**Setting the density of GaSb (zinc blende) through the choice of biaxial strain in the (001) plane**

At which biaxial strain in the (001) plane does the density of GaSb (zinc blende) come to 5.634 g/cm³, within 0.010 g/cm³? This is determined with HSE06 in VASP 6.6.1. Calculations are available only at -2, -1, 0, +1 and +2 %.

Starting at 0 %, the result is 5.508 g/cm³. The current value is too low, and stretching a crystal usually lowers its density. Accordingly, -1 % is tried next and yields 5.572 g/cm³.

A linear estimate from the last two runs puts the target at about -2.0 %. The nearest setting available is -2 %, which gives 5.641 g/cm³. This meets the target within tolerance, which ends the search.

The table below gives every run in chronological order.

```
strain (%)  density (g/cm³)
0                     5.508
-1                    5.572
-2                    5.641
```